## Adjustment of biaxial strain in the (001) plane to reach a specified volume per atom for Co2NiPt (C2/m)

This search addresses the biaxial strain in the (001) plane at which Co2NiPt (C2/m) attains a volume per atom of 11.779 Å³ (tolerance 0.020 Å³), using LAMMPS at the EAM level. Calculations were restricted to 0, +1.2, +2.4 and +3.6 %.

The search is started at +1.2 %, where 11.807 Å³ is obtained. 0 % was tried next, because the value so far was too high and stretching a crystal usually gives it more volume. It gave 11.729 Å³. No setting meets the tolerance. The neighbouring settings 0 % and +1.2 % give results either side of the target of 11.779 Å³, but neither lies close enough. The nearer is +1.2 %, with 11.807 Å³, and a straight line between the two results reaches 11.779 Å³ at about +0.8 %.